Locating a specified change in volume per atom among calcium-doped crystals

Target: a change in volume per atom of −0.42 %, within 0.10 %, among 11 calcium-doped crystals. Each candidate is calculated with PET-OMat-S in UPET, one after the other.

For each candidate, the distance to the site's neighbours is already known from earlier calculations:

```
candidate	crystal structure	defect	mean distance to neighbours (Å)
BaY2O4	spinel	Ca-doped, cell of 56 atoms	2.337
ScTaO4	P2/c	Ca-doped, cell of 24 atoms	2.307
Sr2TiReO6	Fm-3m	Ca-doped, cell of 40 atoms	2.785
SrAl4	I4/mmm	Ca-doped, cell of 25 atoms	3.480
La2AlGaO6	R-3	Ca-doped, cell of 30 atoms	2.383
BaCuRuAs2	I-4m2	Ca-doped, cell of 25 atoms	3.384
Y3Ge5	P-62c	Ca-doped, cell of 32 atoms	3.178
SrTiO3	P4mm	Ca-doped, cell of 30 atoms	2.791
Sc2AlGaO6	R3	Ca-doped, cell of 40 atoms	2.322
BaSrF4	R-3m	Ca-doped, cell of 24 atoms	2.501
ScN	rock salt	Ca-doped, cell of 54 atoms	2.369
```

Among calcium-doped crystals, a larger distance to the site's neighbours mostly goes with a smaller change in volume per atom, according to earlier results. This guides the choice of candidates.

First calculated is Ca-doped BaCuRuAs2. Its change in volume per atom comes out as −2.26 %. The result is too low, so the next candidate has a smaller distance to the site's neighbours: Ca-doped SrTiO3, with 2.791 Å. It gives −0.39 %. This crystal meets the target of −0.42 %, found after two runs.